The Young's modulus of 15 crystals that contain barium is calculated one by one with MACE-MPA-0 in MACE until one comes within 9.0 GPa of 128.6 GPa.

Values of the formation energy for all candidates come from earlier calculations and are shown here.

```
candidate            formation energy (eV/atom)
K2BaS2 (P-3m1)                            -1.43
BaGeSO2 (P4/mmm)                          -1.54
Ba3GeTe4 (Pm-3m)                          -1.24
Ba2SrHf3O9 (P4/mmm)                       -3.53
BaSr2Ge3O9 (P4/mmm)                       -2.30
Ba3Zn3AsPTeO14 (P3)                       -2.20
BaMgAsCl (P4/nmm)                         -1.34
BaSiO3 (Amm2)                             -2.81
BaLi4Se2I2 (P4/mmm)                       -1.37
BaNb2PbO6 (P4mm)                          -2.48
Ba10Al10InSn (Pmm2)                       -0.32
Ba4SnPbO8 (P2/m)                          -2.20
BaSrHfSnO6 (P4mm)                         -2.93
BaSrScNbO6 (P4/nmm)                       -3.17
BaCa2P2 (Cmc2_1)                          -1.09
```

Since earlier results for crystals that contain barium show that those with a higher formation energy mostly have a lower Young's modulus, the formation energy of each candidate offered a guide to where its Young's modulus would lie. The search starts with BaSrScNbO6, which gives a Young's modulus of 213.2 GPa. With the value too high, a candidate with a higher formation energy follows. BaSr2Ge3O9, whose formation energy is -2.30 eV/atom, gives 273.3 GPa. For BaSr2Ge3O9, the value moved away from the target. The formation energy is evidently not the only factor, and the search continues. With the value too high, a candidate with a higher formation energy follows. BaCa2P2, whose formation energy is -1.09 eV/atom, gives 51.4 GPa. According to a straight line through the last two results, a formation energy of about -1.51 eV/atom should meet the target. The closest of the remaining crystals is BaGeSO2, with -1.54 eV/atom, which gives 136.8 GPa. This matches the target of 128.6 GPa, so the search stops with this crystal.